Calculations with HSE06 in the unnamed plane-wave code are used to identify which of 12 selenium-doped crystals has a change in volume per atom of 2.22 %, within 0.30 %. The candidates are treated one at a time.

Values of the distance to the site's neighbours, known from earlier calculations, are tabulated below for all candidates.

| candidate | crystal structure | defect | mean distance to neighbours (Å) |
|---|---|---|---|
| BeSiN2 | Pna2_1 | Se-doped, cell of 64 atoms | 2.149 |
| Y2Si2O7 | P2_1/m | Se-doped, cell of 44 atoms | 2.170 |
| InAs | rock salt | Se-doped, cell of 32 atoms | 2.884 |
| NbGaO4 | C2/m | Se-doped, cell of 36 atoms | 2.363 |
| MgO | rock salt | Se-doped, cell of 54 atoms | 2.279 |
| AlCdBiTe | R3m | Se-doped, cell of 28 atoms | 2.651 |
| ZnAg2SnS4 | I-42m | Se-doped, cell of 32 atoms | 2.586 |
| ZnSnO3 | R-3 | Se-doped, cell of 40 atoms | 2.491 |
| ZnGeO3 | R3c | Se-doped, cell of 40 atoms | 2.273 |
| Ca2SiO4 | I4/mmm | Se-doped, cell of 35 atoms | 2.319 |
| Zn2PN3 | Cmc2_1 | Se-doped, cell of 36 atoms | 2.320 |
| MgTe | R3m | Se-doped, cell of 42 atoms | 2.622 |

Earlier results for selenium-doped crystals show that those with a larger distance to the site's neighbours mostly have a smaller change in volume per atom. This guides the choice of candidates.

1. The first candidate is Se-doped BeSiN2, whose change in volume per atom comes out as 2.78 %.
2. The result lies above the target. Moving to a larger distance to the site's neighbours, the next candidate is Se-doped Y2Si2O7, at 2.170 Å, and it gives 2.97 %.
3. Against the rule of thumb, Se-doped Y2Si2O7 lies further from the target than the previous candidate. The distance to the site's neighbours alone therefore does not determine the result, and the search proceeds. With the value too high, Se-doped MgO is chosen next for its larger distance to the site's neighbours of 2.279 Å. Its result is 2.67 %.
4. A straight line through the last two results puts the target at a distance to the site's neighbours of about 2.442 Å. Of the remaining candidates, Se-doped ZnSnO3 comes nearest (2.491 Å), and it gives 2.30 %.

The result matches the target of 2.22 %, so this is the crystal that was looked for.